Selecting among crystals of four elements a crystal with a chosen formation energy

Our question is which of 12 crystals of four elements has a formation energy equal to -0.83 eV/atom, within a tolerance of 0.10 eV/atom. We answer it by calculating one candidate at a time, with PBE in VASP 6.6.1. We start from earlier calculations, which provide the mean nearest-neighbour distance of each candidate. The following table summarizes them.

```
candidate,structure,mean nearest-neighbour distance (Å)
YScPdO4,I4mm,2.094
MnFeCo9Pt,P3m1,2.512
MoSnBr2N2,P-6m2,2.315
In3Ag3BiSb,Pm,2.869
BaSrMn2O6,P-6m2,2.098
Sr2TiVO6,P4/mmm,2.104
BaSrZr2O6,Pmm2,2.242
MgZnSi2O6,Cm,1.774
SrZr2PbO6,Amm2,2.142
Li3LaBiP,P3m1,2.731
Cs3KAg2As2,Pm,3.128
Ca2CuOsO6,Fm-3m,2.102
```

For crystals of four elements, earlier results suggest a simple rule: where the mean nearest-neighbour distance is larger, the formation energy is mostly higher as well. We let this rule guide the search.

For the first run we choose Ca2CuOsO6, and obtain -1.61 eV/atom. Because this is too low, the next run is for BaSrZr2O6, a crystal with a larger mean nearest-neighbour distance (2.242 Å). It yields -3.29 eV/atom. Contrary to the rule of thumb, BaSrZr2O6 moves the result away from the target. We should keep in mind that other factors besides the mean nearest-neighbour distance play a part. We are below the target, so we look for a larger mean nearest-neighbour distance. The choice falls on In3Ag3BiSb, with 2.869 Å, which gives 0.04 eV/atom. A linear estimate from the last two results suggests a mean nearest-neighbour distance of roughly 2.705 Å. Among those left, Li3LaBiP is the nearest, at 2.731 Å. Its result is -0.85 eV/atom. This is the crystal we were looking for, and the search ends here after four runs.